To find the strain along [100] under uniaxial stress that brings the volume per atom of TiAl2 (Cmmm) to 15.954 Å³, within a tolerance of 0.020 Å³, a sequence of PBE calculations was run with the unnamed code. In practice this question can only be addressed at -2.4, -1.2, 0, +1.2 and +2.4 %, since these are the only settings at which runs are possible.

The first run, at +2.4 %, gives 16.167 Å³. The result so far was too high, and since stretching a crystal usually gives it more volume, the next run used +1.2 %, which gave 16.063 Å³. On a linear estimate the target lies at about -0.1 %, and at 0 %, the nearest setting available, one obtains 15.963 Å³. As this result falls within the tolerance around the target of 15.954 Å³, the search stopped at this point.